# Li2TaNbS6 (R3): finding the biaxial strain in the (0001) plane that gives the wanted strain normal to the plane

We want the strain normal to the plane of Li2TaNbS6 (R3) to be 1.534 %, give or take 0.100 %. The setting we change is the biaxial strain in the (0001) plane. Each run is a PBE calculation in VASP. Keep the available settings in mind. They are -2, -1, +1 and +2 %, and nothing in between.

At +1 %, the first run gives -0.699 %. The last value was too low. Since a crystal that is stretched in a plane usually gets thinner across it, the right move is toward -1 %. The result there is 0.729 %.

A straight line through the last two runs reaches the target at about -2.1 %. The nearest available setting is -2 %. It gives 1.489 %. This is close enough to the target of 1.534 %, and we stop after three runs.